Which of 11 crystals of three elements has a bulk modulus of 36 GPa, within 2 GPa? We calculate the bulk modulus with PBE+D3 in SIESTA 5.4.2, one candidate at a time. Earlier calculations give the mean nearest-neighbour distance of each candidate:

\begin{tabular}{lrr}
\hline
candidate & structure & mean nearest-neighbour distance (Å) \\
\hline
LaAlO3 & cubic perovskite & 2.06 \\
Ca3Se2S & P-6m2 & 2.91 \\
Al5As3P2 & R3m & 2.42 \\
Cd2HgTe3 & P3m1 & 2.85 \\
LiGaTe2 & I-42d & 2.68 \\
NaLi3I4 & Pm-3m & 3.05 \\
GaInS2 & R3m & 2.47 \\
LiAuO & I4/mmm & 1.98 \\
Hg2SeS & R3m & 2.59 \\
AlInAs2 & P-4m2 & 2.54 \\
LiInTe2 & I-42d & 2.75 \\
\hline
\end{tabular}

We use a trend from earlier results. In crystals of three elements, the bulk modulus is mostly lower when the mean nearest-neighbour distance is larger. For Hg2SeS, the first candidate, the bulk modulus is 57 GPa. Since the result is too high, we choose a crystal with a larger mean nearest-neighbour distance. This is LiInTe2, at 2.75 Å. Its result is 32 GPa. A straight line through the last two results puts the target at a mean nearest-neighbour distance of about 2.72 Å. Of the remaining candidates, LiGaTe2 comes nearest (2.68 Å). It gives 35 GPa. This crystal meets the target of 36 GPa. The search ends after three runs.